Using GPAW with PBE, we calculate the density of 11 crystals that contain selenium one by one until one comes to 5.1 g/cm³, within 0.1 g/cm³. The following table gives the known mean atomic mass for all candidates.

| candidate | structure | mean atomic mass (u) |
|---|---|---|
| Tl3AsSe4 | I-43m | 125.49 |
| ZnCdSeS | Pmm2 | 72.21 |
| In4TeSe2S | Cm | 97.11 |
| Ge3SnSe4 | Cmmm | 81.56 |
| CdSnSeS | Pmm2 | 85.54 |
| Na4BiSb3Se8 | R-3m | 81.12 |
| Hf2Pt2SeS7 | Cm | 87.54 |
| Zn2Hg2SeS3 | Pm | 88.39 |
| GaCuSeS | P3m1 | 61.08 |
| Li2Sb2SeS3 | Pm | 54.07 |
| Zn3Te2Se | P3m1 | 88.39 |

The choice is guided by earlier results for crystals that contain selenium: where the mean atomic mass is higher, the density is mostly higher as well. First, ZnCdSeS: the result is 4.9 g/cm³. Since the value is below the target, we turn to Na4BiSb3Se8, with a higher mean atomic mass of 81.12 u. It returns 5.1 g/cm³. This is within the tolerance, so this crystal is the one sought.